The task is to find, among 10 crystals that contain magnesium, a crystal with a minimum direct gap of 3.18 eV, give or take 0.10 eV. Calculations with r2SCAN, carried out in VASP, are made for one candidate after another.

Below, the candidates are listed together with their mean atomic mass, which is already known.

| candidate | mean atomic mass (u) |
|---|---|
| MgSe (NiAs type) | 51.6 |
| MgHg2Te3 (I-4m2) | 134.7 |
| SrMg2As2 (P-3m1) | 57.2 |
| Mg3CdSi2Ge2N8 (P1) | 31.2 |
| MgPb2S3 (Immm) | 89.1 |
| Mg4CdTe4Se (R-3m) | 79.9 |
| LaMgAlO4 (Aem2) | 36.3 |
| RbMgSb (P4/nmm) | 77.2 |
| MgCd2Se3 (P3m1) | 81.0 |
| CsMgBiH6 (P3m1) | 41.4 |

For crystals that contain magnesium, earlier results suggest that the mean atomic mass and the minimum direct gap tend to move in opposite directions: a higher mean atomic mass mostly comes with a smaller minimum direct gap. This guides the choice of candidates.

1. Taking Mg3CdSi2Ge2N8 first, we obtain 3.30 eV.
2. Because the last value is too high, the next candidate should have a higher mean atomic mass. LaMgAlO4, at 36.3 u, is chosen and yields 3.23 eV.

This is within the tolerance around the target of 3.18 eV, so the crystal sought has been found.